Among 12 crystals of space group Pm, a crystal is sought whose minimum direct gap lies within 0.100 eV of 2.707 eV. The minimum direct gap is obtained candidate by candidate from HSE06@PBE calculations in GPAW. The structures used here were relaxed beforehand with PBE.

The mean atomic mass of each candidate is already known and is listed in the following table.

```
candidate    mean atomic mass (u)
Al3Ga3In2N8                    39
Cd3HgTe4                      131
MgHg3SeS3                     100
Na2H2SO                        16
AlGa5P6                        47
Si4GeSnN8                      30
Al2GaInSb4                     91
Al4Sb2AsP                      57
ZrSiGeN4                       35
HfGe2N4                        54
Al2GaInN4                      37
ZnAl6SiN8                      23
```

The choice among the candidates draws on earlier results for crystals of space group Pm, in which those with a higher mean atomic mass mostly have a smaller minimum direct gap. The search started from Al2GaInSb4, for which the calculated minimum direct gap is 0.629 eV. Since the value falls short of the target, the next candidate was chosen with a lower mean atomic mass. This is Al3Ga3In2N8, at 39 u, and the result was 2.105 eV. The last two results, taken on a straight line, point to a mean atomic mass of approximately 18 u. This is best matched among the remaining crystals by Na2H2SO, with 16 u. The result was 4.185 eV. From a linear estimate through the last two points, a mean atomic mass of about 32 u is expected to meet the target. Si4GeSnN8, with 30 u, lies closest, and it gave 4.149 eV. The result lies above the target. Accordingly, Al2GaInN4 was selected, whose mean atomic mass of 37 u is higher. Its calculation yielded 2.719 eV. As this agrees with the target of 2.707 eV, the crystal in question is the one sought, found after five runs.